Calculations with GFN1-xTB in tblite are used to determine the biaxial strain in the (001) plane at which Al4GaAs2P3 (Imm2) reaches a volume per atom of 21.888 Å³, allowing a deviation of 0.030 Å³. Calculations are available only at 0, +1, +2 and +3 %, so the answer can be given only in terms of these settings.

The first run, at 0 %, gives 21.691 Å³.

It is established that stretching a crystal usually gives it more volume. As the value found up to this point is too low, the search continued at +2 %, where the calculation gave 22.082 Å³.

A linear estimate from the two latest runs gives about +1.0 % for the target, and the nearest available setting, +1 %, produces 21.893 Å³.

No further calculation is required, as this result already lies within the tolerance.